Which thickness of a film with (110) faces gives LaZn2 (Imma) a density of states near the Fermi level of 1.294 states/eV per atom within 0.030 states/eV per atom? Calculations with PBEsol in Quantum ESPRESSO answer this. Only 3.9, 5.9, 7.9 and 9.8 Å can be used as settings for the runs.

At 9.8 Å, the first calculation yields 0.761 states/eV per atom. Since the first run, at the extreme setting, came out too low, the search can only move in one direction. 7.9 Å comes next and gives 0.763 states/eV per atom. The direction is right, so the search continues further, to 5.9 Å, and obtains 0.833 states/eV per atom. The last step helped but fell short. The run at 3.9 Å, further along, gives 1.298 states/eV per atom. With the result this close to 1.294 states/eV per atom, within the tolerance, no further runs are needed. The search took four runs.